In this example, the question is which of 10 crystals that contain lithium has an effective hole mass of 0.88 mₑ, within 0.05 mₑ. We calculate the effective hole mass for one candidate at a time, using optB88-vdW in CP2K 2026.2. These calculations start from structures that had already been relaxed with PBEsol. Before we start, let's look at the minimum direct gap of each candidate, as found in earlier calculations.

```json
[
  {"candidate": "LiAuCl2", "structure": "P4/mmm", "minimum direct gap (eV)": 0.657},
  {"candidate": "LiInCl2", "structure": "P4/mmm", "minimum direct gap (eV)": 2.689},
  {"candidate": "Li6HS2Br", "structure": "C2", "minimum direct gap (eV)": 4.034},
  {"candidate": "LiGaO2", "structure": "P4_12_12", "minimum direct gap (eV)": 3.330},
  {"candidate": "LiInO2", "structure": "P4_12_12", "minimum direct gap (eV)": 1.800},
  {"candidate": "LiGaTe2", "structure": "I-42d", "minimum direct gap (eV)": 1.677},
  {"candidate": "LiNbO2", "structure": "P6_3/mmc", "minimum direct gap (eV)": 1.717},
  {"candidate": "Li4TiS4", "structure": "I-42m", "minimum direct gap (eV)": 2.815},
  {"candidate": "LiAlO2", "structure": "P4_12_12", "minimum direct gap (eV)": 4.811},
  {"candidate": "LiCuCl2", "structure": "P4/mmm", "minimum direct gap (eV)": 1.496}
]
```

Here a trend helps: among crystals that contain lithium, a larger minimum direct gap mostly goes with a larger effective hole mass, according to earlier results. This guides which candidate to try next.

To start, we calculate LiCuCl2 and obtain 1.80 mₑ.

That is too high, so next is a crystal with a smaller minimum direct gap: LiAuCl2, at 0.657 eV. It gives 0.85 mₑ.

This crystal matches the target, which ends the search after two runs.